The question is which of 11 crystals of space group R3 has a band gap of 2.69 eV, within 0.20 eV. It is answered by calculating the band gap of the candidates one by one, with HSE06 in the unnamed code. The structures were not relaxed in these calculations. They had already been relaxed with PBE. For all candidates, the mean atomic mass is known in advance. It is given in the table below.

```json
[
  {"candidate": "Nb2Ag2Se3O3", "mean atomic mass (u)": 68.6},
  {"candidate": "Hf2AlCuO6", "mean atomic mass (u)": 54.4},
  {"candidate": "AlGa5As6", "mean atomic mass (u)": 68.8},
  {"candidate": "Al3GaO6", "mean atomic mass (u)": 24.7},
  {"candidate": "Ti3InO6", "mean atomic mass (u)": 35.4},
  {"candidate": "TiVMn2O6", "mean atomic mass (u)": 30.5},
  {"candidate": "ScAlBi2O6", "mean atomic mass (u)": 58.6},
  {"candidate": "VCr2AlO6", "mean atomic mass (u)": 27.8},
  {"candidate": "MgZnSiGeO6", "mean atomic mass (u)": 28.6},
  {"candidate": "HfTiAlCuO6", "mean atomic mass (u)": 41.3},
  {"candidate": "ScAlGaBiO6", "mean atomic mass (u)": 44.7}
]
```

Among crystals of space group R3, a higher mean atomic mass has mostly been found together with a smaller band gap in earlier results. The search is guided by this rule.

The calculation is first made for MgZnSiGeO6, giving 5.26 eV.

This result is too high, so a crystal with a higher mean atomic mass is chosen next: ScAlGaBiO6, whose mean atomic mass is 44.7 u. It gives 4.17 eV.

From the last two results, a straight line suggests a mean atomic mass of about 66.6 u. The candidate closest to this is Nb2Ag2Se3O3, with 68.6 u, and a value of 0.00 eV is found.

A straight line through the last two results puts the target at a mean atomic mass of about 53.2 u. Of the remaining candidates, Hf2AlCuO6 comes nearest, with 54.4 u, and gives 3.59 eV.

A linear estimate from the last two results gives a mean atomic mass of about 58.0 u for the target. Among those left, ScAlBi2O6 is nearest with 58.6 u. It gives 2.75 eV.

The crystal that was sought has thus been found.